Matching a wanted electron affinity within a set of films with (001) faces

Which of 9 films with (001) faces has an electron affinity of 3.137 eV, within 0.100 eV? The electron affinity is calculated for one candidate at a time, with LDA in Quantum ESPRESSO. All structures come from an earlier relaxation with PBEsol.

The table below shows the band gap for each candidate. The values come from earlier calculations.

| candidate | crystal structure | film | band gap (eV) |
|---|---|---|---|
| PbS(001) | rock salt | 14.8 Å | 0.652 |
| Ba2BrCl3(001) | – | 9 Å, Br at the surface | 4.928 |
| PtI2(001) | P2_1/c | 13.4 Å | 0.585 |
| AlGaSi2O7(001) | – | 9 Å, Ga at the surface | 3.989 |
| PbTe(001) | – | 10 Å, Pb at the surface | 0.701 |
| Ba2Cl3F(001) | – | 9 Å, F at the surface | 4.820 |
| NbNO(001) | P2_1/c | 5.1 Å | 1.629 |
| Zn3Hg2F10(001) | – | 8 Å, Hg at the surface | 2.119 |
| ZnF2(001) | – | 8 Å, Zn at the surface | 3.426 |

For films with (001) faces, earlier results link the band gap and the electron affinity. A larger band gap mostly means a smaller electron affinity. The choice of candidates follows this rule.

1. The first candidate is Zn3Hg2F10(001). Its electron affinity comes out at 5.028 eV.
2. This is too high, so the next candidate has a larger band gap: Ba2Cl3F(001), with 4.820 eV. It gives 1.547 eV.
3. By a linear estimate, the target needs a band gap of about 3.586 eV. Among the remaining crystals, ZnF2(001) is closest at 3.426 eV. Its result is 4.488 eV.
4. A straight line through the last two results puts the target at a band gap of about 4.066 eV. Of the candidates left, AlGaSi2O7(001) comes nearest, with 3.989 eV. It gives 3.104 eV.

The value fits the target within the tolerance. The search ends after four runs.